### Finding the biaxial strain in the (11-20) plane that gives MgTe (wurtzite) the wanted density

The goal is a density of 3.788 g/cm³ for MgTe (wurtzite), within 0.008 g/cm³. We vary the biaxial strain in the (11-20) plane and calculate each setting with SCAN in VASP. We pick the answer from -2, -1, 0, +1 and +2 %, because those are the only settings we can run.

At +1 %, the first calculation yields 3.717 g/cm³.

With the value too low, we turn to −1 %, because stretching a crystal usually lowers its density. This run gives 3.792 g/cm³. The result falls within the tolerance, and we stop after two runs.